Which biaxial strain in the (001) plane gives NbWO5 (Amm2) a strain normal to the plane of 1.56 %, within 0.20 %? Runs with SevenNet-0 in SevenNet settle this. We may carry out runs at -2.4, -1.2, +1.2 and +2.4 % and at no intermediate or additional settings.

Run 1 at +2.4 %: −1.59 %. The value so far is too low. Since a crystal that is stretched in a plane usually gets thinner across it, the next setting to try is −1.2 %, which gives 0.81 %. A linear estimate from the last two runs puts the target near −2.3 %. We take the closest setting, −2.4 %, and obtain 1.67 %. This falls within the tolerance, which ends the search.